At which biaxial strain in the (0001) plane does Sc2GaN3 (P-3m1) have a minimum direct gap of 1.965 eV? A deviation of up to 0.010 eV is accepted. The search uses PBE calculations run in Quantum ESPRESSO 7.5. Runs are possible only at the following settings: -2.25, -1.5, -0.75 and 0 %.

The first setting is 0 %. It yields 2.025 eV.

Run 1 used the outermost setting. The value was above the target. Settings past this end do not exist. The search therefore continues inward with -0.75 %. This run gives 1.964 eV.

The condition is fulfilled. No further runs are needed.